## Matching the mean nearest-neighbour distance of BaHfAl2O6 (P4/mmm) to a target by changing the pressure

This section finds the pressure that gives BaHfAl2O6 (P4/mmm) a mean nearest-neighbour distance of 1.995 Å. The tolerance is 0.001 Å. revTPSS calculations in VASP are used. Calculations can be done at 0, 2.5, 5 and 7.5 GPa only.

We start at 0 GPa. The result is 1.997 Å.

The value so far is too high. Since pressure usually brings the atoms closer together, the next setting is 2.5 GPa. It gives 1.990 Å. No available setting meets the target. The results for the neighbouring settings 0 GPa and 2.5 GPa bracket 1.995 Å, but both lie outside the tolerance. 0 GPa comes closest, at 1.997 Å. Between the two, a straight line gives about 0.7 GPa.